This section follows a search for the biaxial strain in the (0001) plane that gives Li7NbO6 (R3) a band gap of 4.243 eV, within 0.006 eV, the band gap being calculated with r2SCAN in the unnamed code. The geometries on which these values rest were obtained earlier by relaxation with PBEsol. The calculations, however, can be carried out only at the settings -2, -1, 0, +1 and +2 %, and the answer must therefore be sought among these values.

Starting at −1 %, one obtains 4.317 eV. The value is above the target, and a single run leaves open which way to go. A further run is therefore made at −2 %, with the result 4.351 eV.

Taking the last two results as lying on a straight line gives an estimate of about +1.2 % for the target. The closest setting available is +1 %, where the calculation gives 4.254 eV. Moving on in the same direction, as the last step did not go far enough, we reach +2 %, where the calculation gives 4.224 eV. With +1 % and +2 % adjacent among the available settings and their results lying on opposite sides of 4.243 eV, no setting remains that could satisfy the tolerance. The nearest result, 4.254 eV, comes from +1 %. A linear estimate between the two suggests that the target would be met at about +1.4 %.